Determination of the biaxial strain in the (0001) plane yielding a specified elastic constant C12 for SrGaGeH (P3m1)

The question is at which biaxial strain in the (0001) plane the elastic constant C12 of SrGaGeH (P3m1) comes to 30.2 GPa, within 0.5 GPa. It was answered by calculations with PBEsol using Quantum ESPRESSO 7.5. Runs are restricted to the settings 0, +0.5, +1 and +1.5 %.

The search was begun at 0 %, where 33.2 GPa was obtained. With the first run placed at the end of the range and its value found to be too high, the settings on one side were excluded. The calculation at +0.5 % followed and gave 30.5 GPa. This result is within the tolerance, so the search was concluded.